**How the pressure sets the density of IrSi (Pnma)**

This section asks which pressure gives IrSi (Pnma) a density of 13.35 g/cm³, within 0.03 g/cm³. Each run is an r2SCAN calculation in GPAW 26.7.0. We can run calculations at 0, 2.5, 5, 7.5 and 10 GPa, and at no other settings.

The search begins at 2.5 GPa, with a result of 13.05 g/cm³.

So far the value is too low. Since pressure raises the density, the next run moves to the side that this points to, with 7.5 GPa, and gives 13.33 g/cm³.

This meets the tolerance, and the search ends here, having taken two runs in total.